Target: a density of 3.200 g/cm³ within 0.300 g/cm³, among 16 crystals of space group R3m. Each candidate is calculated in turn with SevenNet-0 in SevenNet.

The mean atomic mass of each candidate is already known:

```
candidate   mean atomic mass (u)
In2Ag                     112.50
ZrTaNbVC4                  58.01
ZrSn3TeS7                  66.61
Zn2Ga2CdO6                 43.51
Zn3CdHgS5                  66.94
Al5AsP2N2                  29.98
AlGa3P4                    45.01
Co3Ni3Ru                   64.85
AlInSbN                    69.39
ZrTaC                      94.73
NiSe                       68.83
HfTaVC2                    86.88
TaSi4C5                    35.33
AlAuTe2                   119.79
KNbS3                      45.64
ScFeSb2O6                  44.03
```

Earlier results for crystals of space group R3m show that a higher mean atomic mass mostly goes with a higher density. This guides the choice among the candidates. Zn3CdHgS5 comes first and gives 4.906 g/cm³. The result is too high, so AlGa3P4 follows, with a lower mean atomic mass of 45.01 u. It yields 3.580 g/cm³. The last two results, joined by a straight line, reach the target at a mean atomic mass of about 38.73 u. Of the remaining crystals, TaSi4C5 with 35.33 u is closest. It gives 5.265 g/cm³. TaSi4C5 moved the result away from the target, so the mean atomic mass is not the only factor. The search continues. Since the value is too high, the search moves to a lower mean atomic mass: Al5AsP2N2 (29.98 u), giving 2.994 g/cm³. The value falls inside the tolerance, so the search stops with this crystal.